Young's modulus across crystals that contain magnesium: a search for a target value

We search among 13 crystals that contain magnesium for one with a Young's modulus of 138 GPa within 9 GPa, computing one candidate at a time with PBEsol in the unnamed plane-wave code.

The following table gives the formation energy of the candidates, as obtained in earlier calculations.

```
candidate      structure  formation energy (eV/atom)
MgBi2O6           Pmn2_1                       −1.19
Mg2SiSnN4           P2_1                       −0.83
Mg2Zr3TiO10           Cm                       −3.22
MgZnCd2Te2Se2         P1                       −0.61
MgCdHgSe3           P3m1                       −0.66
Mg2Zn3CdO6          P31m                       −1.78
Mg2ZnCd2Te5          R3m                       −0.55
Mg3GaN             Pm-3m                       −0.41
Mg4VO5              I4/m                       −2.51
Mg3SeO6              R-3                       −2.01
Ba2MgS3            P-3m1                       −1.83
Mg2Bi3SbO12         Cmm2                       −1.43
Mg2TiSiO6             R3                       −2.90
```

Among crystals that contain magnesium, a higher formation energy has mostly gone together with a lower Young's modulus in earlier results, and the search makes use of this. The first candidate is Mg4VO5, and its Young's modulus comes out as 287 GPa. To lower the result, we pick Mg2SiSnN4, whose formation energy is higher at −0.83 eV/atom. The calculation gives 198 GPa. This is too high, so we take a crystal with a higher formation energy next: Mg3GaN, whose formation energy is −0.41 eV/atom. It gives 134 GPa. With its value inside the tolerance around the target of 138 GPa, this crystal completes the search after three runs.